# Searching among crystals of space group C2 for a target minimum direct gap

The aim here is to identify, among 14 crystals of space group C2, a crystal whose minimum direct gap equals 5.3 eV within 0.3 eV. Candidates are calculated one after another with HSE06@PBE in GPAW. The structures used here are those obtained from a previous relaxation with PBEsol. Each candidate is listed below with its mean atomic mass, which does not need to be calculated.

| candidate | mean atomic mass (u) |
|---|---|
| Te8S | 116.98 |
| GeO2 | 34.88 |
| MgZnO2 | 30.42 |
| Al2Ga4SbAs4P | 65.44 |
| LaYTa2O8 | 59.81 |
| SiO2 | 20.03 |
| Hf2SnO6 | 63.52 |
| CdSi2PbO7 | 44.34 |
| ZrSi2O6 | 27.04 |
| CO2 | 14.67 |
| SnO2 | 50.24 |
| Zn5Te2S3 | 67.83 |
| Si3GeC2 | 30.15 |
| Ga3In2P5 | 59.37 |

Earlier results for crystals of space group C2 show that those with a higher mean atomic mass mostly have a smaller minimum direct gap, and this guides the choice of candidates.

Zn5Te2S3 is calculated first and gives 2.5 eV. The result lies below the target. A candidate with a lower mean atomic mass is therefore selected, namely CdSi2PbO7, at 44.34 u, and its calculation yields 3.3 eV. To raise the result, the search moves to a lower mean atomic mass, selecting ZrSi2O6 (27.04 u). The value obtained is 7.2 eV. The last two results, joined by a straight line, point to a mean atomic mass of about 35.47 u. This is best matched among the remaining candidates by GeO2 (34.88 u), for which the value is 5.5 eV. After four runs, GeO2 is found to meet the target, with 5.5 eV.